It was to be determined at which strain along [100] under uniaxial stress the minimum direct gap of KNbO3 (P4mm) comes to 2.35 eV within 0.01 eV. Calculations were performed with the unnamed code at the PBEsol level. Only the settings 0, +0.8, +1.6 and +2.4 % can be used for the runs.

The starting point was 0 %, for which 2.43 eV was found.
A value above the target was obtained in the first run, which used a setting at one end of the range. The search is therefore continued on the one remaining side, with +1.6 %. The result is 2.35 eV.
This lies within the tolerance, and the search is ended.